We want the lattice parameter c of CoNi2RuSi8 (P2/m) to come to 6.662 Å, within 0.005 Å, and ask which pressure achieves this. The answer comes from PBE calculations in VASP 6.6.1. Only the settings 0, 2.5, 5 and 7.5 GPa are open to calculation, and no values in between can be tried.

At 0 GPa, the starting point, the result is 6.766 Å. So far the value is too high. Physics gives a clear hint here: pressure usually shortens the lattice parameters. Following that hint, we move to 2.5 GPa and obtain 6.728 Å. By a straight-line estimate from the two latest runs, we need about 6.8 GPa. The closest setting is 7.5 GPa, which gives 6.663 Å. This result lies within the tolerance, which completes the search.